We looked for a crystal with a surface energy of 3.09 J/m², within 0.10 J/m², among 13 films with (10-10) faces. Each candidate was calculated in turn with PET-OMat-S in UPET. Previous calculations supplied the mean nearest-neighbour distance of all candidates, which are set out in the following table.

```
candidate             crystal structure    film  mean nearest-neighbour distance (Å)
RhPb(10-10)                      P6/mmm  11.4 Å                                2.776
ThGaRh(10-10)                     P-62m  18.4 Å                                2.770
NbCrGe(10-10)                     P-62m  17.4 Å                                2.527
CdS(10-10)                     wurtzite  10.9 Å                                2.511
Zn5Au(10-10)                      P-62m   8.2 Å                                2.619
Ni2Cu7(10-10)                     P-31m  11.2 Å                                2.470
Al3In3SbAs3P2(10-10)               P31m   6.2 Å                                2.460
ZrHfC2(10-10)                      R-3m   4.7 Å                                2.158
MgGeN2(10-10)                      R-3m   4.3 Å                                2.000
TiTaN2(10-10)                     P-3m1  10.2 Å                                2.125
CuAuSb2(10-10)                    P-3m1   7.4 Å                                2.659
TaCr2(10-10)                   P6_3/mmc   4.2 Å                                2.447
CdTe(10-10)                    wurtzite  16.2 Å                                2.830
```

In choosing among the candidates, use was made of earlier results for films with (10-10) faces: those with a larger mean nearest-neighbour distance had mostly shown a lower surface energy. The first crystal calculated was CdTe(10-10). Its surface energy came out at 0.17 J/m². The value lay below the target. The next candidate therefore had a smaller mean nearest-neighbour distance: ZrHfC2(10-10), with 2.158 Å, which gave 3.60 J/m². This was too high, so a crystal with a larger mean nearest-neighbour distance was taken next: TaCr2(10-10), whose mean nearest-neighbour distance was 2.447 Å. It gave 3.14 J/m². This crystal matched the target, and the search was complete after three runs.